Goal for AlSb (wurtzite): find the biaxial strain in the (11-20) plane that gives a maximum zone-centre phonon frequency without LO shift of 316.43 cm⁻¹, to within 0.60 cm⁻¹. Runs are done in VASP 6.6.1 at the PBEsol level. Calculations are limited to -1, -0.5, 0, +0.5 and +1 %.

Run 1, at −1 %, yields 325.34 cm⁻¹. With the first run at the end of the range and the result too high, the search can only go one way. 0 % comes next and gives 319.01 cm⁻¹. A straight line through the last two runs reaches the target at about +0.41 %. The nearest available setting is +0.5 %, which gives 316.03 cm⁻¹. Done after three runs. The setting +0.5 % gives 316.03 cm⁻¹.

Below are the runs, in the order they were done.

```json
[
  {"strain (%)": -1, "max. phonon at Γ, no LO shift (cm⁻¹)": 325.34},
  {"strain (%)": 0, "max. phonon at Γ, no LO shift (cm⁻¹)": 319.01},
  {"strain (%)": 0.5, "max. phonon at Γ, no LO shift (cm⁻¹)": 316.03}
]
```